Which biaxial strain in the (0001) plane gives B6P (R-3m) a c-axis lattice thermal conductivity at 300 K of 148 W/(m K) within 3 W/(m K)? Calculations with PET-OMat-S in UPET 0.3.1 answer this. No settings other than -1.2, 0, +1.2 and +2.4 % can be run.

Starting from 0 % gives 165 W/(m K).

The result is above the target. A run at +1.2 % shows which way to move, giving 148 W/(m K). That matches the target of 148 W/(m K) within the tolerance, and the search stops here.